Screening gallium-doped crystals that contain sulfur for a chosen maximum gap near the Fermi level

I looked among 12 gallium-doped crystals that contain sulfur for a maximum gap near the Fermi level of 2.1 eV, within 0.1 eV. The maximum gap near the Fermi level was calculated for one candidate after another, with PBE in GPAW. I start from the distances to the site's neighbours obtained in earlier calculations, which the table below gives for each candidate.

```
candidate  crystal structure                      defect  mean distance to neighbours (Å)
Zn6SeS5                 P3m1  Ga-doped, cell of 36 atoms                             2.50
ZnCdSeS                 P3m1  Ga-doped, cell of 32 atoms                             2.47
Cu2ZnSnS4                I-4  Ga-doped, cell of 32 atoms                             2.34
Cd2HgS3                 P3m1  Ga-doped, cell of 24 atoms                             2.38
ZnCd2S3                 P3m1  Ga-doped, cell of 24 atoms                             2.49
Li2AlInS4                I-4  Ga-doped, cell of 32 atoms                             2.33
Li2ZnSnS4                I-4  Ga-doped, cell of 32 atoms                             2.32
SiGeS4                   I-4  Ga-doped, cell of 30 atoms                             2.31
AlCuS2                 I-42d  Ga-doped, cell of 32 atoms                             2.33
Zn6Te5S                   Cm  Ga-doped, cell of 36 atoms                             2.78
ZnS                   P6_3mc  Ga-doped, cell of 36 atoms                             2.49
MgZn2CdS4                R3m  Ga-doped, cell of 32 atoms                             2.48
```

I relied on a trend seen in earlier results for gallium-doped crystals that contain sulfur: where the distance to the site's neighbours is larger, the maximum gap near the Fermi level mostly falls.

The first candidate is Ga-doped ZnCdSeS, and its maximum gap near the Fermi level comes out as 0.8 eV. Since the result is too low, the next candidate has a smaller distance to the site's neighbours. I chose Ga-doped SiGeS4 (2.31 Å), which gives 2.3 eV. That is too high, so I turned next to a crystal with a larger distance to the site's neighbours: Ga-doped Cu2ZnSnS4, whose distance to the site's neighbours is 2.34 Å. It gives 0.4 eV. A straight line through the last two results puts the target at a distance to the site's neighbours of about 2.31 Å. Of the remaining candidates, Ga-doped Li2ZnSnS4 comes nearest, at 2.32 Å. It gives 2.1 eV. This crystal is the one I was looking for.